Ti2BrN (P-6m2): finding the biaxial strain in the (0001) plane for a given density of states near the Fermi level

Search for the biaxial strain in the (0001) plane that brings the density of states near the Fermi level of Ti2BrN (P-6m2) to 0.679 states/eV per atom, within 0.004 states/eV per atom. The values are calculated with PBE in CP2K. Only the following settings are available: -2, -1, 0, +1 and +2 %.

A first calculation at 0 % yields 0.693 states/eV per atom. Too high. A single run cannot tell which way to go. The next run is at +1 %: 0.716 states/eV per atom. By a linear estimate the target lies near -0.6 %. The nearest setting available is -1 %. Result: 0.671 states/eV per atom. Neighbouring settings -1 % and 0 % bracket the target 0.679 states/eV per atom. Both results miss the tolerance. So no available setting works. The nearest result belongs to -1 %: 0.671 states/eV per atom. Interpolating linearly gives about -0.6 %.